### Finding the share of Si replaced by Ge that gives SiO2 (P4_12_12) its wanted lattice parameter a

Calculations with PBEsol in GPAW tell us at which share of Si replaced by Ge the lattice parameter a of SiO2 (P4_12_12) equals 4.972 Å within 0.003 Å. The available runs use 0, 25, 50, 75 and 100 %, and nothing lies in between.

A first run at 25 % returns 5.004 Å. The value is too high, but one run cannot tell us the direction. So we try 0 % and obtain 5.014 Å. The last step goes the wrong way, so the next run lies on the other side, at 75 %. It gives 4.973 Å. The result falls within the tolerance, which completes the search.